Using PBE in the unnamed code, we calculated the maximum atomic spin moment for one candidate at a time in order to find which of 12 crystals of four elements reaches 1.358 μB within 0.100 μB. All calculations were carried out on structures relaxed beforehand with PBEsol. The density of states near the Fermi level of each candidate, as obtained in earlier calculations, appears in the table below.

| candidate | DOS within 0.2 eV of the Fermi level (states/eV per atom) |
|---|---|
| CoNi2PtMo4 (P4/mmm) | 0.753 |
| TiCo2Pt2Ge (P-6m2) | 0.752 |
| GaCo2Pt2Ge (P-6m2) | 0.842 |
| Mn3PtRu2Sb3 (P3m1) | 0.660 |
| TaV2CrC4 (C2/m) | 0.461 |
| Mg2CdFeO4 (P4/mmm) | 0.369 |
| Mn3Ni2PtSb3 (P3m1) | 0.246 |
| MnGaFeAs (P2_1) | 0.625 |
| Co2Pt2SiGe (P-6m2) | 0.659 |
| FeCo3Ni3Pt (Pmm2) | 0.992 |
| Mn3Au2PtSb3 (P3m1) | 0.307 |
| Co2Pt2GePb (P-6m2) | 0.762 |

Earlier data for crystals of four elements suggest that the density of states near the Fermi level and the maximum atomic spin moment vary in opposite directions: where the density of states near the Fermi level is higher, the maximum atomic spin moment is mostly smaller. The choice of candidates followed this pattern. The initial candidate was Mn3Au2PtSb3, whose maximum atomic spin moment came out at 4.117 μB. The result lies above the target. The next candidate, GaCo2Pt2Ge, has a higher density of states near the Fermi level (0.842 states/eV per atom) and gave 1.258 μB. As the value lies within the tolerance, this is the crystal sought, found after two runs.